The share of V replaced by Ta is sought at which the density of V (bcc) reaches 17.70 g/cm³, within 0.50 g/cm³. This is answered by calculations with LDA in ABINIT. Available settings: 0, 25, 50, 75 and 100 %. No other settings can be run.

A first run at 50 % gives 12.97 g/cm³. Too low a value is obtained. One run does not show the direction. A second run is therefore made at 0 %, with 6.74 g/cm³. The last change moved away from the target. So 75 % is tried instead. The result is 15.38 g/cm³. A straight line through the last two runs reaches the target at about 95 %. The nearest available setting is 100 %. It gives 17.57 g/cm³. The tolerance is met, so no further runs are needed.